A volume per atom of 10.20 Å³, within 0.03 Å³, is targeted for AlB2N3 (C2/m) by varying the pressure. All runs were made in VASP with rev-vdW-DF2. The available settings are limited to 0, 0.5, 1, 1.5 and 2 GPa.

At 0 GPa, a value of 10.33 Å³ is obtained. The value so far is too high. Since pressure lowers the volume per atom, the next run uses 0.5 GPa, which gives 10.18 Å³. The result is close enough to the target of 10.20 Å³, and two runs were needed in total.